The question addressed here is at which biaxial strain in the (001) plane the volume per atom of NbSiAs (P4/nmm) comes to 15.358 Å³ within 0.050 Å³. Calculations with PBEsol in the unnamed code provide the answer. Runs can be carried out at -2, -1, 0, +1 and +2 %, and at no other setting.

The first run, at 0 %, gives 15.851 Å³. It is known that stretching a crystal usually gives it more volume. As the result so far is too high, the search moves to -2 %, where the value is 15.385 Å³. The target of 15.358 Å³ is thereby met within the tolerance, and the search ends after two runs.